Calculations with PBE0@PBE in GPAW 26.7.0, made for one candidate at a time, are to find which of 8 crystals that contain oxygen has a minimum direct gap of 4.1 eV, within 0.1 eV. Before these calculations, the structures were relaxed with PBE+D3(BJ).

The search can draw on the mean atomic mass of each candidate, already known and given in the table below.

\begin{tabular}{lr}
\hline
candidate & mean atomic mass (u) \\
\hline
InAgP2O6 (C2) & 38 \\
ZrMo2O8 (P-3m1) & 37 \\
YAgH4O4 (P2/m) & 26 \\
Li2H2SO (Pm) & 11 \\
LiIO4 (I4\_1/a) & 33 \\
MgGeO3 (P4mm) & 29 \\
ZnCdSn2O4 (P4mm) & 60 \\
SnO (Pmn2\_1) & 67 \\
\hline
\end{tabular}

Since earlier results for crystals that contain oxygen mostly pair a higher mean atomic mass with a smaller minimum direct gap, the candidates are chosen accordingly.

ZnCdSn2O4 is taken first, with a result of 2.4 eV.

The value falls short of the target, so the search moves to a lower mean atomic mass, taking LiIO4 (33 u). Its result is 4.4 eV.

A linear estimate from the last two results places the target near a mean atomic mass of 37 u. The closest remaining candidate is ZrMo2O8, at 37 u, which yields 5.7 eV.

The value for ZrMo2O8 departs from the target, which the rule of thumb did not predict. The mean atomic mass is thus not all that counts, and the search proceeds. To bring the value down, a crystal with a higher mean atomic mass is needed. InAgP2O6, with 38 u, gives 4.1 eV.

With this result the search is complete after four runs, and this crystal is the one sought.